The task is to find a crystal among 10 point defects in crystals that contain magnesium whose substitution energy is 1.427 eV. A deviation of 0.200 eV is allowed. We calculate one candidate after another with MACE-MPA-0 in MACE 0.3.16.

For each candidate, the change in volume per atom is already known from previous calculations. The table collects them.

| candidate | crystal structure | defect | change in volume (%) |
|---|---|---|---|
| Mg2CdO3 | P-3m1 | N-doped, cell of 24 atoms | 0.1 |
| MgZn3Hg2S6 | Cm | Cu-doped, cell of 24 atoms | -0.3 |
| CsMgCl3 | P6_3/mmc | Ba-doped, cell of 30 atoms | -4.5 |
| MgCuSn | half-Heusler | Li-doped, cell of 24 atoms | -0.6 |
| Mg3Al2O6 | R3m | Ga-doped, cell of 44 atoms | 0.8 |
| MgZnSe2 | P-4m2 | Ga-doped, cell of 32 atoms | -1.1 |
| MgHgTeSe | R3m | Sb-doped, cell of 28 atoms | 1.5 |
| MgHfSi2O7 | C2 | B-doped, cell of 33 atoms | -2.0 |
| KMgF3 | cubic perovskite | Al-doped, cell of 35 atoms | 0.7 |
| Mg4SiGeO8 | Ima2 | Ag-doped, cell of 28 atoms | 3.4 |

Among point defects in crystals that contain magnesium, a larger change in volume per atom mostly goes with a higher substitution energy. This is known from earlier results. It guides the choice of candidates.

The first candidate is Li-doped MgCuSn. Its substitution energy comes out as 0.083 eV. This is too low. So we pick a crystal with a larger change in volume per atom: Ga-doped Mg3Al2O6, with 0.8 %. It gives 2.715 eV. A linear estimate from the last two results points to a change in volume per atom near 0.1 %. The closest remaining candidate is N-doped Mg2CdO3 (0.1 %). The result is 4.537 eV. The result for N-doped Mg2CdO3 moved away from the target. This goes against the rule of thumb. So the change in volume per atom is not all that counts. We continue the search. We are above the target. Next is Cu-doped MgZn3Hg2S6, with a smaller change in volume per atom of -0.3 %. Its result is 1.450 eV. The tolerance is met. We have found the crystal we were looking for.